### Adjusting biaxial strain in the (001) plane to reach a target phonon-limited electron mobility at 300 K normal to the strained plane in Mg3ZnO4 (P4/mmm)

Target for this search: a phonon-limited electron mobility at 300 K normal to the strained plane of 186 cm²/(V s) for Mg3ZnO4 (P4/mmm), within 2 cm²/(V s), set by choosing the biaxial strain in the (001) plane. The runs are done with PBEsol in Quantum ESPRESSO 7.5. Mobilities combine HSE06 bands (VASP) with GGA electron–phonon couplings (Quantum ESPRESSO). For now, the runs are limited to the settings -2.4, -1.6, -0.8 and 0 %.

At 0 %, the first result is 228 cm²/(V s). Starting from an end setting gave a result that is too high. The search therefore proceeds in the one direction left open, to −1.6 %, where the result is 204 cm²/(V s). From the last two runs, a straight line puts the target at about −2.80 %. Closest to that is −2.4 %, with a result of 185 cm²/(V s). With this result inside the tolerance, no further runs are needed.